**Finding the strain along [001] under uniaxial stress that gives LiZr2Hf (Pmm2) a chosen density**

For LiZr2Hf (Pmm2) we are looking for the strain along [001] under uniaxial stress that gives a density of 7.131 g/cm³, with a tolerance of 0.004 g/cm³. The calculations use MACE-MPA-0 in MACE 0.3.16. The settings we can run are -1.5, -0.75, 0, +0.75 and +1.5 %, and those are the only ones available to us.

First we try +1.5 %. The result is 7.049 g/cm³. Here the physics tells us where to go: stretching a crystal usually lowers its density. Our value is too low, so we step to 0 % and get 7.094 g/cm³. The linear estimate from the last two runs is about −1.23 %. We take −1.5 %, the nearest setting we have, which gives 7.139 g/cm³. Since the results at −1.5 % and 0 % fall on opposite sides of the target, we go to −0.75 %, between the two. That gives 7.117 g/cm³. There is no setting left to try. Between −1.5 % and −0.75 %, which are neighbours, the result passes 7.131 g/cm³, but both runs fall outside the tolerance. We report −1.5 % as the closest, with 7.139 g/cm³, and note that a straight line between the two results gives about −1.23 %.

To keep track, this is the full list of runs, in the order they were done.

| strain (%) | density (g/cm³) |
|---|---|
| 1.5 | 7.049 |
| 0 | 7.094 |
| −1.5 | 7.139 |
| −0.75 | 7.117 |